In this part I wanted to find out at which biaxial strain in the (0001) plane the band gap of BaSr2Ti3O9 (P-3m1) reaches 2.059 eV, within 0.010 eV. To answer this I ran calculations with r2SCAN in VASP 6.6.1. Only 0, +0.75, +1.5 and +2.25 % could be used as settings in my runs.

I started at +2.25 % and got 1.988 eV.

The starting setting was already at the limit of the range, and the value was too low, so only one direction was left to search. The run with +1.5 % gave 2.058 eV.

That is close enough to the target of 2.059 eV, and the search ended after two runs.